Search over strain along [010] under uniaxial stress for the uniaxial stress of BaSrHfSnO6 (Pmmm)

Target: uniaxial stress of 1.8 GPa for BaSrHfSnO6 (Pmmm), within 0.4 GPa. Setting to vary: strain along [010] under uniaxial stress. Calculations with PBE in the unnamed code. The available settings are -1.6, -0.8, +0.8 and +1.6 %. Nothing in between can be run.

First calculation at -0.8 % gives -1.8 GPa. The result is too low. From physics, more stretching needs more tensile stress. So the search goes to +1.6 %. It gives 3.5 GPa. By a straight line through the last two points, the target lies at about +0.83 %. The run at +0.8 %, the closest setting available, gives 1.8 GPa. That is within the tolerance. We stop here.